### Progress report: searching crystals that contain chlorine for a given effective electron mass

My aim is a crystal among 10 crystals that contain chlorine with an effective electron mass of 0.357 mₑ, give or take 0.006 mₑ. I run PBEsol+D3(BJ) calculations in SIESTA 5.4.2 for one candidate after another.

Before choosing, I collected the band gap of each candidate from earlier calculations, as shown in the following table.

```
candidate     structure  band gap (eV)
Rb2LiBiCl6       P4/mmm           1.12
Cd2BrCl3          P-6m2           0.84
K2LiBiCl6        P4/mmm           1.34
Mg2BrCl3          P-6m2           2.72
Cd3Br2Cl2F2        Fmmm           2.27
CsRbTl2BrCl5       Imm2           0.35
Zn2BrCl3          P-6m2           0.71
ZnCdCl4            C2/m           3.82
Rb2Tl2BrCl5        I4mm           0.43
Cd3BrCl3F2         Fmm2           2.59
```

For crystals that contain chlorine, the effective electron mass is mostly larger where the band gap is larger, according to earlier results. This guided my choice. The first candidate is CsRbTl2BrCl5, with an effective electron mass of 0.206 mₑ. Since the result is too low, I moved to Mg2BrCl3, whose band gap is larger at 2.72 eV. The result is 0.353 mₑ. With this result, I have found the crystal I was looking for, after two runs.